Which pressure brings the volume per atom of TaCu3As2I2 (Cmm2) to 21.07 Å³? We accept results within 0.20 Å³. Each run is done with GPAW at the PBEsol level. Runs are only possible at 0, 1.5, 3 and 6 GPa.

The first run, at 0 GPa, gives 24.09 Å³.

The last result is too high. The relevant physics is that pressure lowers the volume per atom. 3 GPa lies on the side this suggests. Its result is 22.24 Å³.

From a linear estimate, the target lies at about 4.9 GPa. We pick 6 GPa, the nearest available setting, and get 20.99 Å³.

The result falls within the tolerance. The search is done, with three runs in total.

All runs from this page are collected here. They appear in the order they were made.

| pressure (GPa) | volume per atom (Å³) |
|---|---|
| 0 | 24.09 |
| 3 | 22.24 |
| 6 | 20.99 |